# Identifying a crystal of suitable maximum zone-centre phonon frequency without LO shift among crystals of space group R-3m

This section searches 9 crystals of space group R-3m for a maximum zone-centre phonon frequency without LO shift of 332 cm⁻¹, with a tolerance of 7 cm⁻¹. Each candidate is calculated in turn with PET-OMat-S using UPET. The following table reports the bulk modulus of each candidate from earlier calculations.

```
candidate    bulk modulus (GPa)
SnSb2Te2Se2                  47
Sc2AlAg5                     89
Ta6Al7                      153
YbMnO2                      110
Rb2K2PCl                      9
Mg6BiAs3                     42
Ba2PBr                       25
TaW6Mo                      277
V7Fe6                       167
```

For crystals of space group R-3m, earlier results indicate that the bulk modulus and the maximum zone-centre phonon frequency without LO shift mostly rise together: a higher bulk modulus tends to accompany a higher maximum zone-centre phonon frequency without LO shift. The choice of candidates follows this. The first candidate is Rb2K2PCl, with a maximum zone-centre phonon frequency without LO shift of 213 cm⁻¹. This result is too low, so the next candidate has a higher bulk modulus: YbMnO2, with 110 GPa. It gives 335 cm⁻¹. With this result the search for a crystal matching 332 cm⁻¹ is complete.